Aim: find the pressure at which HfCoSi (half-Heusler) has a mean nearest-neighbour distance of 2.4479 Å, within 0.0020 Å, using MACE-MPA-0 in MACE. We can run at 0, 3, 6 and 12 GPa only.

The first run, at 0 GPa, gives 2.4935 Å.

The current result is too high. This points to 6 GPa, because pressure usually brings the atoms closer together, and the run at 6 GPa gives 2.4688 Å.

From the last two runs, a straight line points to about 11.1 GPa. Running at the nearest setting, 12 GPa, gives 2.4474 Å.

With this result inside the tolerance, the search is complete.

For reference, here are all runs described above, in the order they were made:

| pressure (GPa) | mean nearest-neighbour distance (Å) |
|---|---|
| 0 | 2.4935 |
| 6 | 2.4688 |
| 12 | 2.4474 |